### Searching among crystals that contain nitrogen for a chosen mean nearest-neighbour distance

Which of 11 crystals that contain nitrogen comes to a mean nearest-neighbour distance of 2.181 Å, within 0.030 Å, is found by calculating the candidates one after another with PBEsol in VASP.

We already know the mean atomic mass of all candidates. The table lists it.

```
candidate    structure  mean atomic mass (u)
LiCuPbN2         P-4m2                    61
B3AsN2            P3m1                    23
ZrTi6N7           C2/m                    34
HfRuN2           P-6m2                    77
Al3Ga2In3N8       P3m1                    42
AlB2N3              Cc                    15
ZnCdC2N4         P-3m1                    32
GaAuBrN            R3m                    90
Li4NF             R-3m                    10
YN             WC type                    51
HfTi7N4           Imm2                    47
```

In earlier results for crystals that contain nitrogen, the mean atomic mass and the mean nearest-neighbour distance have mostly risen together, so that a higher mean atomic mass meant a larger mean nearest-neighbour distance. The search follows this trend.

Starting with AlB2N3, we find a mean nearest-neighbour distance of 1.517 Å. Too low, so we move to a higher mean atomic mass. The choice is LiCuPbN2, whose mean atomic mass is 61 u, and its result is 2.182 Å. This is close enough to the target of 2.181 Å, so this crystal is the one the search was looking for, found after two runs.